Calculations with r2SCAN, performed in the unnamed plane-wave code, are used to determine the biaxial strain in the (001) plane at which the minimum optical phonon frequency of Sc8Al2GaInN12 (P-1) equals 136.50 cm⁻¹ to within 1.00 cm⁻¹. Within this study, a crystal can be evaluated at -4.5, -3, -1.5 and 0 % only.

A first calculation is made at 0 % and returns 124.07 cm⁻¹. The first run used the extreme setting, and the value it gave is too low. Only settings on one side of the range remain, so -3 % is tried next. It gives 141.61 cm⁻¹. According to a linear estimate based on the last two runs, the target should be met at about -2.1 %. At -1.5 %, the nearest setting that can be used, the result is 135.95 cm⁻¹. This value satisfies the tolerance, and the search therefore ends.